The aim is to find which of 16 crystals that contain zirconium has a band gap of 5.46 eV, within 0.20 eV. The band gap is calculated for one candidate at a time with HSE06@PBE in GPAW. Before these calculations, the structures were relaxed with a different method, PBE.

Below, the table lists the mean atomic mass of each candidate, which is already known.

| candidate | mean atomic mass (u) |
|---|---|
| Zr3PtS8 (R-3m) | 60 |
| ZrSiO4 (F-43m) | 31 |
| ZrSi3O8 (R3m) | 25 |
| ZrSnPb2O6 (P4mm) | 72 |
| Ba4ZrHf3S2O10 (P4mm) | 70 |
| ZrSiO4 (I-4m2) | 31 |
| ZrRuN2 (R-3m) | 55 |
| Sr2ZrHfO6 (P4mm) | 54 |
| ZrMoH2O6 (R-3) | 29 |
| BaZr2PbO6 (Amm2) | 62 |
| Ba3Zr2HfO9 (Cmmm) | 61 |
| Zr3HfO8 (P-4m2) | 48 |
| BaZr2PbO6 (Pmm2) | 62 |
| ZrHfGe2O8 (Pm) | 45 |
| MgZrTa2O8 (Cm) | 50 |
| BaNaZrBiO6 (P4_2/mmc) | 56 |

The choice was guided by earlier results for crystals that contain zirconium, among which those with a higher mean atomic mass mostly have a smaller band gap. The first candidate is Ba4ZrHf3S2O10, and its band gap comes out as 3.57 eV. Too low, so a crystal with a lower mean atomic mass is tried: Sr2ZrHfO6, at 54 u, which gives 5.32 eV. This crystal is therefore the one the search was looking for.